This section looks for a crystal among 13 crystals of three elements whose mean nearest-neighbour distance is 2.049 Å, give or take 0.030 Å. Candidates are calculated one by one with MACE-MPA-0 in MACE 0.3.16. For guidance, the table below gives the known mean atomic mass of every candidate.

```
candidate	mean atomic mass (u)
LaY3O6 (Pm)	50.2
KMnF3 (cubic perovskite)	30.2
CoSbO4 (I-4m2)	40.8
Zn5Cd2Ni5 (P-3m1)	70.4
HfTaC2 (P4/nmm)	95.9
MgCo3C (Pm-3m)	42.6
Gd2AsO2 (I4/mmm)	84.3
AlGaPt (half-Heusler)	97.3
Pd2W3Si4 (C2/m)	97.4
Pd7RhMo (Fmm2)	104.9
Mg2TiO4 (P-3m1)	22.9
Sc3BiO6 (R-3)	44.0
TiAl3Ir2 (P-3m1)	85.5
```

The choice is guided by earlier results for crystals of three elements: those whose mean atomic mass is higher mostly have a mean nearest-neighbour distance that is larger.

We begin with AlGaPt, whose mean nearest-neighbour distance comes out as 2.582 Å. Since the result is above the target, the next candidate should have a lower mean atomic mass. We pick MgCo3C (42.6 u), which gives 2.042 Å. That settles it: this is the crystal the search set out to find.